Among 12 crystals that contain lithium, we look for one with a minimum direct gap of 1.68 eV, to within 0.10 eV. Candidates are calculated one after another with PBEsol in VASP. From earlier calculations, the candidates have the following volumes per atom:

```
candidate	structure	volume per atom (Å³)
LiGaTeS	Aem2	24.303
LiCuIBr	P3m1	25.821
Li4PCl	R-3m	17.741
Li2YTe2F	Cmmm	26.136
Li3N	ReO3 type	14.335
NaLiHf4Bi2O12	Pm	12.749
LiNbBi2O6	Pm	16.055
LiScPb2O6	P-31m	12.643
LiIn3P2Te2	P-4m2	28.503
Li3AgCl4	R-3m	17.327
Li4SiGeO6	Cm	10.223
LiH2N	I-4	7.650
```

For crystals that contain lithium, earlier results link volume per atom and minimum direct gap: where the volume per atom is larger, the minimum direct gap is mostly smaller. This trend guides the choice.

1. The first candidate is Li2YTe2F, with a minimum direct gap of 0.90 eV.
2. Below the target: the next choice is LiGaTeS, with a smaller volume per atom of 24.303 Å³, giving 0.98 eV.
3. The linear estimate from the last two results places the target near a volume per atom of 8.264 Å³. The closest candidate left is LiH2N (7.650 Å³), which yields 3.44 eV.
4. Linear estimate for the volume per atom: about 19.564 Å³. The nearest remaining candidate, Li4PCl at 17.741 Å³, gives 0.68 eV.
5. A straight line through the last two results puts the target at a volume per atom of about 14.085 Å³. Of the remaining candidates, Li3N comes nearest, at 14.335 Å³, and gives 1.67 eV.

This is the crystal sought. It was found after five runs.